**Finding the biaxial strain in the (0001) plane that gives Lu3Mn3Ga2Si (P-6) the density we want**

At what biaxial strain in the (0001) plane does the density of Lu3Mn3Ga2Si (P-6) reach 9.451 g/cm³, to within 0.010 g/cm³? In this example we answer that question with PBEsol calculations in VASP. Only the following settings are available for the runs: -3, -2, -1 and 0 %.

A first run at 0 % returns 9.186 g/cm³.

So far the value is too low. Since stretching a crystal usually lowers its density, the next setting to try is −2 %, which gives 9.356 g/cm³.

A linear estimate from the last two runs points to about −3.1 %. The nearest setting we can use is −3 %, and it gives 9.446 g/cm³.

The result is close enough to the target value of 9.451 g/cm³, so no further runs are needed.